An ionisation energy of 5.894 eV, within 0.070 eV, is the target for a search among 12 single layers. Each candidate is calculated in turn with PBE+D3(BJ) in GPAW. The calculations were performed on structures relaxed in advance with PBEsol.

Earlier calculations give the band gap of every candidate, as listed in the following table.

```
candidate	band gap (eV)
As2Se3	1.554
InSe	1.699
Sb2Se3	0.545
GaTe	1.576
SnSe2	0.836
MgCdCl4	4.595
Na2SnH6O6	3.993
Na2SnH6S6	2.817
As2Te3	0.913
SnS2	1.645
Bi2Se3	0.897
BiPS3	0.737
```

Among single layers, a larger band gap has mostly gone with a higher ionisation energy in earlier results. The choice of candidate is guided by this.

For SnSe2, the first candidate, an ionisation energy of 5.785 eV is obtained. A larger band gap is sought because the last value is too low. The candidate Bi2Se3 (0.897 eV) is taken and gives 5.909 eV. This result is close enough to 5.894 eV, and the crystal is taken as the one sought. In total, two runs were made.